# Tuning of SrSnO3 (Imma) toward a target density by means of the pressure

The question addressed here is which pressure yields a density of 6.39 g/cm³ for SrSnO3 (Imma), within 0.02 g/cm³. It is answered by HSE06 calculations in VASP 6.6.1. The set of settings for which runs are possible is limited to 0, 2.5, 5, 7.5 and 10 GPa.

The search is started at 5 GPa, which yields 6.56 g/cm³. It is known that pressure raises the density. With the value so far too high, 2.5 GPa was therefore calculated next, giving 6.47 g/cm³.

Assuming a linear dependence between the last two points, the target would be reached at about 0.3 GPa. At 0 GPa, the nearest setting available, 6.38 g/cm³ is obtained. The result therefore agrees with the target of 6.39 g/cm³ within the tolerance, so no further runs were made. In total, three runs were required.

All runs described above are listed in the following table in the order in which they were performed.

```
pressure (GPa)	density (g/cm³)
5	6.56
2.5	6.47
0	6.38
```